The goal was to identify which of 10 crystals that contain copper has a density of 8.259 g/cm³ to within 0.100 g/cm³. For this purpose, the density was calculated with SCAN in VASP 6.6.1, one candidate after another. For all candidates, the mean atomic mass is available in advance and is summarized below.

| candidate | mean atomic mass (u) |
|---|---|
| Ti2Al2NiCu2Pt (P-4m2) | 66.32 |
| CoCu2 (fluorite) | 62.01 |
| CuPd (CsCl type) | 84.98 |
| NbCu (WC type) | 78.23 |
| NiCu2Ag (P-3m1) | 73.41 |
| Ti2Al2Cu2PtRh (P-4m2) | 71.85 |
| NbCu (NiAs type) | 78.23 |
| NiCuRu (Imm2) | 74.44 |
| AlCuRh (Fmmm) | 64.48 |
| Ti2Al2Cu2PtIr (P-4m2) | 83.01 |

Since earlier results for crystals that contain copper show that a higher density is mostly found where the mean atomic mass is higher, the search was directed accordingly.

1. For the first candidate, CoCu2, we obtain a density of 7.452 g/cm³.
2. The value falls short of the target, and we therefore selected Ti2Al2NiCu2Pt, whose mean atomic mass of 66.32 u is higher. Its calculation gives 8.265 g/cm³.

For Ti2Al2NiCu2Pt, we obtain 8.265 g/cm³, which meets the target, so no further candidates were calculated beyond the two runs already made.